Finding a crystal of the required electron affinity among films that contain nitrogen

Aim: find among 13 films that contain nitrogen one whose electron affinity is 4.80 eV, within 0.09 eV. Candidates are run one by one with PBE0@PBE in GPAW. The geometries used here come from an earlier relaxation with PBEsol.

Values of band gap already calculated for the candidates:

```
candidate      crystal structure                     film  band gap (eV)
Ga5B2N7(110)                   –   11 Å, B at the surface          3.321
Si3N4(0001)               P6_3/m                    4.4 Å          3.410
YIn2N3(010)                 Immm                    9.6 Å          1.964
InN(110)                       –  11 Å, In at the surface          1.412
MgGeN2(010)               Pna2_1                   13.3 Å          4.229
CsCSN(100)                  Pnma                   11.9 Å          5.941
CsReN2F2(001)               C2/c                   12.2 Å          3.190
GaPN2O(010)                   Cm                    8.8 Å          5.094
Al4N3F3(100)                  C2                   12.2 Å          3.651
BN(110)              zinc blende                    5.1 Å          4.733
MgSiN2(100)               Pna2_1                    5.3 Å          4.304
NbNO(001)                 P2_1/c                    5.1 Å          3.761
Al2GaN3(110)                   –   9 Å, Ga at the surface          2.195
```

Previous results suggest that, for films that contain nitrogen, the electron affinity is mostly smaller where the band gap is larger. Candidates are picked with this in mind.

A first run on BN(110) returns an electron affinity of 3.06 eV. Too low. Moving to a smaller band gap, we try Al2GaN3(110) (2.195 eV), which gives 3.58 eV. That is too low, so a crystal with a smaller band gap is next: InN(110), whose band gap is 1.412 eV. It gives 4.83 eV. This is the crystal we were looking for, so the search stops here.